Among 13 crystals that contain tungsten, we search for one with a maximum zone-centre phonon frequency without LO shift of 243 cm⁻¹ within 20 cm⁻¹, calculating each candidate separately with PET-MAD-S 1.6 in UPET 0.3.1. The table below lists the volume per atom of every candidate, taken from earlier calculations.

```
candidate         volume per atom (Å³)
VWN (P4/nmm)                    10.987
PtRu2W (Amm2)                   14.483
W4BTe (I-4m2)                   16.916
TaWSi3Ge (Cm)                   14.257
NbW3 (Ama2)                     16.680
Ti2NbWO8 (Cm)                   12.450
Cu3W4 (P6/mmm)                  13.940
TaW2Mo3 (P4/mmm)                16.172
Ta3WC4 (Pm-3m)                  10.882
TiWSiC (R3m)                    12.883
TiWO5 (Amm2)                    12.878
W3MoSi8 (Immm)                  13.312
W4Mo3 (Fmm2)                    15.892
```

Among crystals that contain tungsten, a larger volume per atom has mostly come with a lower maximum zone-centre phonon frequency without LO shift in earlier results. The search used this to decide which candidate to try.

The first candidate is TiWSiC, and its maximum zone-centre phonon frequency without LO shift comes out as 650 cm⁻¹. The result is above the target, so we choose a crystal with a larger volume per atom, namely NbW3 (16.680 Å³). It gives 278 cm⁻¹. Because this is too high, we move to a larger volume per atom and calculate W4BTe, whose volume per atom is 16.916 Å³. This gives 261 cm⁻¹. This crystal is therefore the one the search was looking for.